We want to find the share of Se replaced by Te that brings the volume per atom of Pb2SeS (R-3m) to 30.493 Å³, with a tolerance of 0.100 Å³, using PET-OMat-S calculations in UPET 0.3.1. In this exercise the calculations can be carried out only at the settings 0, 25, 50, 75 and 100 %, so the answer must be chosen from among these values.

A first calculation at 50 % yields 29.794 Å³. The result falls short of the target. To learn which way to go, we add a run at 100 %, which yields 31.020 Å³. If the last two results are joined by a straight line, the target falls at about 79 %. We calculate at 75 %, the available setting nearest to it, and get 30.502 Å³. That is close enough to 30.493 Å³ to meet the tolerance, and the search is therefore finished.